I look for a net spin moment per atom of 0.212 μB, within 0.050 μB, among 9 films with (11-20) faces that contain oxygen. Each candidate is calculated separately with PBEsol in the unnamed code. From previous calculations, the candidates have the following mean nearest-neighbour distances:

| candidate | crystal structure | film | mean nearest-neighbour distance (Å) |
|---|---|---|---|
| TiAlO3(11-20) | R3c | 9.9 Å | 1.868 |
| BiFeO3(11-20) | R3c | 8.2 Å | 1.959 |
| GdScO3(11-20) | – | 7 Å, Sc at the surface | 2.053 |
| Pr2SeO2(11-20) | P-3m1 | 3.9 Å | 2.310 |
| CaFeSO(11-20) | P6_3mc | 7.5 Å | 2.005 |
| La2MgMnO6(11-20) | R-3 | 5.5 Å | 1.950 |
| Gd2O3(11-20) | P-3m1 | 5.6 Å | 2.201 |
| LiFeO2(11-20) | R-3m | 5.6 Å | 1.901 |
| MgZnCuO3(11-20) | P3m1 | 4.8 Å | 1.868 |

I rely on a trend seen in earlier results for films with (11-20) faces that contain oxygen: a larger mean nearest-neighbour distance usually means a larger net spin moment per atom.

La2MgMnO6(11-20) comes first. It gives 0.300 μB.

The result is above the target, so the next pick has a smaller mean nearest-neighbour distance. That is LiFeO2(11-20), with 1.901 Å, and it gives 0.750 μB.

The rule of thumb fails for LiFeO2(11-20): its result moved away from the target. The mean nearest-neighbour distance alone is not enough. I continue. To lower the result, TiAlO3(11-20) is tried, with a smaller mean nearest-neighbour distance of 1.868 Å. It gives 0.200 μB.

This crystal fits, which ends the search.